Control of volume per atom in InP (zinc blende) by share of In replaced by Ga

At which share of In replaced by Ga does the volume per atom of InP (zinc blende) come to 22.2 Å³, within 0.3 Å³? This question is addressed by PBE calculations performed with VASP 6.6.1. Runs are available exclusively at 0, 25, 50, 75 and 100 %, and no intermediate settings were examined.

An initial run at 0 % yields 26.4 Å³.

The starting setting lay at the end of the available range and produced a value that was too high. Only settings on one side are thus admissible, and 50 %, tested next, gives 23.5 Å³.

The last two runs, joined by a straight line, indicate a setting of about 72 %. The nearest available choice is 75 %, returning 22.2 Å³.

The target is reproduced within the tolerance, and the search terminates at this point.

The table below collects every run reported here, in the sequence in which it was performed.

| share replaced (%) | volume per atom (Å³) |
|---|---|
| 0 | 26.4 |
| 50 | 23.5 |
| 75 | 22.2 |